The task was to identify, among 10 crystals of space group Cm, a crystal with a band gap of 2.1 eV ± 0.1 eV. I calculated candidates one by one using PBEsol in VASP. From earlier calculations I already have the mean nearest-neighbour distance for every candidate, as shown in the following table.

| candidate | mean nearest-neighbour distance (Å) |
|---|---|
| In6PN5 | 2.19 |
| Cd3PbTe2Se2 | 2.72 |
| In4CuAg6Au | 2.85 |
| MgZn2GeO4 | 1.94 |
| AlGa7N8 | 1.93 |
| MgHg3Te4 | 2.81 |
| Ga4N3F3 | 1.93 |
| Ga2PN | 2.06 |
| B3AsP2 | 1.97 |
| Al5Co4Au | 2.41 |

To choose among the candidates, I rely on earlier results for crystals of space group Cm, which show that those with a larger mean nearest-neighbour distance mostly have a smaller band gap.

I started with MgHg3Te4 and obtained 0.0 eV.

To bring the value up, I picked AlGa7N8, with a smaller mean nearest-neighbour distance (1.93 Å), and got 2.1 eV.

This is the crystal the search was meant to find, and no further candidates need checking.